This search addresses the strain along [001] under uniaxial stress at which Al3In2As3P2 (Cm) attains a band gap of 0.90 eV (tolerance 0.01 eV), using VASP at the PBE level. Runs could be performed at 0, +0.8, +1.6 and +2.4 % only.

At 0 %, a value of 1.09 eV is obtained. The value from the first run at an extreme setting was found to be too high, which left settings on one side only. +0.8 % was taken next and gave 1.03 eV. Linear estimation based on the last two runs gives a setting of about +2.53 %. The run at +2.4 %, the closest available, results in 0.90 eV. The target of 0.90 eV is thus met within the tolerance, and no further runs were required.